Searching crystals that contain indium for a target Young's modulus

Which of 14 crystals that contain indium has a Young's modulus of 27 GPa, within 6 GPa? The Young's modulus is calculated with SevenNet-0 in SevenNet 0.13.0 for one candidate at a time.

The table below lists the formation energy of each candidate, taken from calculations made earlier.

```
candidate,structure,formation energy (eV/atom)
In3Cu5,P-6m2,0.07
Mg2GaIn3O8,R-3m,-1.95
ScGa2InO6,P1,-2.15
AlInAu,half-Heusler,-0.29
YAl4Ga2InO12,R3,-2.52
ZnIn4CdO8,F-43m,-1.51
In2CdSnO6,P-6m2,-1.34
Sc6InBiN8,C2/m,-1.32
AlInCu2O4,P-3m1,-1.54
Al10GaInP6N6,P1,-0.62
Al3InO6,Cm,-2.63
NaInF4,R-3m,-2.57
Zn2In2O5,P6_3/mmc,-1.48
AlInTe3,P6_3/mmc,-0.28
```

Previous results for crystals that contain indium show formation energy and Young's modulus mostly moving in opposite directions, those with a higher formation energy having a lower Young's modulus. This guides the selection.

For Mg2GaIn3O8, the first candidate, the calculated Young's modulus is 141 GPa. Since the value is too high, AlInAu is chosen next for its higher formation energy of -0.29 eV/atom. It yields 27 GPa. It is thus the crystal that was looked for.